A target c-axis lattice thermal conductivity at 300 K among crystals of space group I-4m2

We want a crystal among 12 crystals of space group I-4m2 whose c-axis lattice thermal conductivity at 300 K is 30 W/(m K) to within 1 W/(m K). Each candidate is calculated separately with PET-OMat-S in UPET. Known values of mean atomic mass for all candidates:

<table>
<tr><th>candidate</th><th>mean atomic mass (u)</th></tr>
<tr><td>MgZn2SeS2</td><td>49.7</td></tr>
<tr><td>Ga3In5Sb8</td><td>109.8</td></tr>
<tr><td>AlB2N3</td><td>15.1</td></tr>
<tr><td>Al2InSb2As</td><td>81.2</td></tr>
<tr><td>Al2In3Sb5</td><td>100.7</td></tr>
<tr><td>Zn2CdS3</td><td>56.6</td></tr>
<tr><td>In3BiP2</td><td>102.6</td></tr>
<tr><td>ZnCd2Te2Se</td><td>104.1</td></tr>
<tr><td>MgZn2Se2S</td><td>57.5</td></tr>
<tr><td>Al2In3As5</td><td>77.3</td></tr>
<tr><td>Al2In3N5</td><td>46.8</td></tr>
<tr><td>Al2In3P5</td><td>55.3</td></tr>
</table>

Earlier results for crystals of space group I-4m2 show that those with a higher mean atomic mass mostly have a lower c-axis lattice thermal conductivity at 300 K. This guides the choice.

Zn2CdS3 is calculated first and gives 11 W/(m K). This is too low, so the next candidate has a lower mean atomic mass: Al2In3N5, at 46.8 u. It gives 27 W/(m K). Since the value falls short of the target, we pick AlB2N3, with a lower mean atomic mass of 15.1 u. Its result is 111 W/(m K). The search ends without a match. Based on the results so far and the rule guiding the search, the wanted crystal should have a mean atomic mass between 15.1 u and 46.8 u, but none of the untried candidates falls in that range. The closest result was that of Al2In3N5, at 27 W/(m K).